Which of 15 crystals that contain oxygen has a band gap of 6.56 eV, within 0.20 eV? The band gap is calculated with PBEsol+D3(BJ) in PySCF, one candidate at a time. The crystal structures had been relaxed beforehand with PBEsol.

For every candidate the mean atomic mass is known beforehand. It is given below.

| candidate | mean atomic mass (u) |
|---|---|
| SiGeO4 (P2_1) | 27 |
| SnSiO4 (P2_1) | 35 |
| ZnO (wurtzite) | 41 |
| B6O (R-3m) | 12 |
| LaAlO3 (cubic perovskite) | 43 |
| Sr3TeO2 (P-3m1) | 70 |
| Sr3SeO2 (P-3m1) | 62 |
| AlGaIn2O6 (P-6m2) | 42 |
| ZnSiO3 (R32) | 28 |
| CaSb2O6 (P-31m) | 42 |
| ZnO (zinc blende) | 41 |
| SiO2 (P4_32_12) | 20 |
| CO2 (P4_32_12) | 15 |
| MgZnO2 (P-6m2) | 30 |
| Nd2O3 (P-3m1) | 67 |

The selection was guided by earlier results for crystals that contain oxygen, according to which those with a higher mean atomic mass mostly have a smaller band gap.

1. First run, ZnO (wurtzite): band gap 0.61 eV.
2. Since the result is too low, CO2 follows, its mean atomic mass being lower at 15 u. It gives 6.57 eV.

With this result the search ends, since this crystal is the one being looked for.